We go through 11 crystals that contain zirconium one at a time, computing the maximum zone-centre phonon frequency without LO shift with PBEsol in VASP 6.6.1, until one lands within 30.0 cm⁻¹ of 720.7 cm⁻¹. Earlier calculations supply the mean nearest-neighbour distance of the candidates. They appear in the following table.

| candidate | structure | mean nearest-neighbour distance (Å) |
|---|---|---|
| ZrGePb2O6 | Amm2 | 1.988 |
| Zr4CoIr3Sb4 | P-43m | 2.664 |
| ZrHfCO | P3m1 | 2.264 |
| ZrNbC2 | P-3m1 | 2.298 |
| ZrHf3N4 | P4/mmm | 2.239 |
| ZrSe2 | fluorite | 2.820 |
| Mg2ZrSnO6 | Fm-3m | 2.173 |
| ZrSiGe4N8 | R3m | 1.932 |
| Zr3HfO8 | P-4m2 | 2.072 |
| ZrTaSi2 | R-3m | 2.587 |
| ZrFe2Si2 | I4/mmm | 2.359 |

The choice follows a trend from earlier results: in crystals that contain zirconium, the mean nearest-neighbour distance and maximum zone-centre phonon frequency without LO shift mostly move in opposite directions, so a larger mean nearest-neighbour distance points to a lower maximum zone-centre phonon frequency without LO shift.

1. We begin the search at Zr3HfO8, which yields 651.5 cm⁻¹.
2. We need a higher value and turn to ZrGePb2O6, with a smaller mean nearest-neighbour distance of 1.988 Å. It returns 738.1 cm⁻¹.

This is the crystal we want, and the search ends.